Exercise: find the strain along [0001] under uniaxial stress for which the mean nearest-neighbour distance of B5As2P3 (R3m) equals 2.011 Å to within 0.002 Å. We use GFN1-xTB, as implemented in tblite 0.8.0. Runs are possible only at the settings -3, -1.5, 0, +1.5 and +3 %.

Start with a run at 0 %. This gives 1.993 Å.

We have a value that is too low. It is known that stretching a crystal usually moves its atoms apart. That points the search toward +3 %. With +3 % we obtain 2.011 Å.

The result agrees with the target 2.011 Å within the tolerance. We stop after two runs.